We search 10 films with (11-20) faces for an ionisation energy of 5.2 eV, allowing 0.1 eV. The candidates are calculated one after another with SCAN, using VASP. The crystal structures were relaxed beforehand with PBE.

For each candidate the band gap is already known from earlier calculations:

```
candidate          crystal structure                    film  band gap (eV)
KBiO3(11-20)                    R-3c                   6.0 Å          0.375
Mg3Bi2(11-20)                  P-3m1                   4.7 Å          1.062
YAlO3(11-20)                    R-3c                  10.6 Å          4.546
GaInN2(11-20)                      –  7 Å, Ga at the surface          1.016
Al2In3As4P(11-20)                R3m                   6.3 Å          0.701
AlGaInAs3(11-20)                P3m1                  10.4 Å          1.113
Al3Sb2As(11-20)                 P3m1                   8.6 Å          1.047
RhAgO2(11-20)                   R-3m                   6.2 Å          0.418
Sc3AlN4(11-20)                  R-3m                   4.7 Å          0.262
MgZnSeS(11-20)                  P3m1                  10.1 Å          2.916
```

In films with (11-20) faces, as earlier results show, the ionisation energy is mostly higher where the band gap is larger. This points to which candidate to take.

For the first candidate, Mg3Bi2(11-20), the calculation gives 4.7 eV. The value falls short of the target, which points to a crystal with a larger band gap. AlGaInAs3(11-20) has 1.113 eV, and its calculation gives 5.2 eV. AlGaInAs3(11-20) meets the target with 5.2 eV, after two runs.